Locating a crystal with a given effective electron mass among crystals of three elements

In this exercise, the effective electron mass of 13 crystals of three elements is calculated one candidate at a time, using PBE in VASP 6.6.1, until one comes within 0.02 mₑ of 0.31 mₑ.

Earlier calculations give the band gap of each candidate, as listed in the table below.

| candidate | structure | band gap (eV) |
|---|---|---|
| CdZnS2 | Ima2 | 1.34 |
| Zn7HgS8 | Pm | 1.38 |
| Rb4AgCl5 | Immm | 2.77 |
| MgZn2Se3 | P3m1 | 1.41 |
| Mg2PBr | R-3m | 1.08 |
| Mg2HgTe3 | Imm2 | 1.11 |
| CsAlS2 | Fd-3m | 1.76 |
| YTaO4 | C2/m | 3.76 |
| Si5PbN8 | Pm | 1.53 |
| Na5LiF6 | P-3m1 | 6.25 |
| HfGe3O8 | Cmmm | 1.58 |
| Bi2SeO2 | I4/mmm | 0.40 |
| SrHfO3 | P4/mbm | 3.70 |

In earlier results for crystals of three elements, crystals with a larger band gap have usually had a larger effective electron mass. The search makes use of this trend.

The first candidate is Rb4AgCl5, whose effective electron mass comes out at 0.57 mₑ. To bring the value down, we pick a crystal with a smaller band gap: CdZnS2, at 1.34 eV. This gives 0.14 mₑ. A linear estimate from the last two results suggests a band gap of about 1.91 eV. Among those left, CsAlS2 is nearest, with 1.76 eV. Its result is 0.30 mₑ. That is within the tolerance, so the search ends here after three runs.